Screening of crystals that contain phosphorus for a target density

Target: a density of 7.5 g/cm³, within 0.3 g/cm³, among 12 crystals that contain phosphorus. Each candidate is calculated separately with PBE in VASP. Known mean atomic mass of the candidates:

```
candidate           mean atomic mass (u)
Al10SbAsP8 (Pm)                    35.71
CdGePN (P3m1)                      57.51
Hf2Sn2PI (P4mm)                   125.38
In4Sb2AsP (P1)                    101.09
CsP4F13 (I-4)                      27.99
FeAuP (P-62m)                      94.60
Mo4P2C (P-62m)                     65.39
CdP2O6 (C2/c)                      30.04
SrGa2P2 (P6_3/mmc)                 57.80
ScCo3P2 (P6/mmm)                   47.28
Al3B2As3P2 (R3m)                   38.93
Ag2P (P6/mmm)                      82.24
```

The selection uses a trend seen in earlier results for crystals that contain phosphorus: a higher mean atomic mass mostly comes with a higher density.

Starting with CdP2O6 gives 3.7 g/cm³.

The result is too low. Ag2P, with a higher mean atomic mass of 82.24 u, follows and gives 7.7 g/cm³.

This crystal satisfies the tolerance for the target value 7.5 g/cm³, which ends the search after two runs.